This section searches 13 crystals of three elements for one with a band gap of 0.5 eV to within 0.1 eV, calculating the band gap of each candidate in turn with HSEsol in VASP 6.6.1. Structures: relaxed with r2SCAN prior to the calculations reported here.

The mean atomic mass of each candidate is already known:

```
candidate  structure  mean atomic mass (u)
CsCu2Br3        Cmcm                 83.29
TaCu3S4        P-43m                 62.48
NaLiSe2     P6_3/mmc                 46.97
SnCN2           R-3m                 39.68
Ag3PTe4        I-42m                108.12
ZrCrO3          Pnma                 38.24
Ba2AgSb      Heusler                126.07
MgZn2S3           Cm                 41.87
W2MoSe9        P-3m1                 97.86
CsIrS2          R-3m                 97.31
Ta3VO10         Amm2                 53.84
VInO4           Cmmm                 38.29
LiSbSe2     I4_1/amd                 71.66
```

Among crystals of three elements, a higher mean atomic mass mostly goes with a smaller band gap, according to earlier results. The choice of the next candidate follows this trend.

Ta3VO10 is taken first. Result: 3.3 eV.

This is too high, so a crystal with a higher mean atomic mass is next: Ba2AgSb, with a mean atomic mass of 126.07 u. It gives 0.5 eV.

This meets the target within the tolerance, and the search among the crystals ends here.